Our goal here: a uniaxial stress of -0.741 GPa for Mg2Pb (antifluorite), within 0.100 GPa, by choosing the right strain along [001] under uniaxial stress. All runs are done with PW91 in SIESTA. The available settings are -3, -1.5, +1.5 and +3 %. Nothing in between can be computed.

We start at +1.5 % and get 0.645 GPa. It helps to remember that more stretching needs more tensile stress. Our value is too high, so -1.5 % is the next setting on the right side, and it gives -0.697 GPa. That is close enough to -0.741 GPa, and the search ends after two runs.